## Setting the density of MnNi (CsCl type) by adjusting the strain along [111] under uniaxial stress

The aim is to find the strain along [111] under uniaxial stress at which the density of MnNi (CsCl type) equals 7.94 g/cm³ to within 0.01 g/cm³. I use PBEsol calculations carried out with GPAW 26.7.0. The settings available to me were -4.5, -3, -1.5 and 0 %, and I have no results in between.

At -4.5 %, the first calculation yields 8.15 g/cm³. At this point my result was too high. It is known that stretching a crystal usually lowers its density, so the next setting I chose was -1.5 %, and it yielded 8.01 g/cm³.

The last two runs, joined by a straight line, put the target at roughly 0.0 %. At 0 %, the nearest available setting, I find 7.94 g/cm³. This matches the target of 7.94 g/cm³ within the tolerance, so I stopped the search after three runs.